We look for the strain along [001] under uniaxial stress that brings the mean nearest-neighbour distance of AlTlF4 (P4/mmm) to 1.9667 Å, with a tolerance of 0.0007 Å. Each run uses LDA in Quantum ESPRESSO 7.5. You can run the calculation only at -1.5, 0, +1.5 and +3 %.

A first calculation at 0 % gives 1.9620 Å. The current value is too low. From physics we know that stretching a crystal usually moves its atoms apart, so +3 % is the sensible next choice. It yields 1.9716 Å. A straight line through the two latest points meets the target at roughly +1.5 %. At +1.5 %, the nearest setting, the result is 1.9667 Å. That meets the target within the tolerance. The search ends here, after three runs.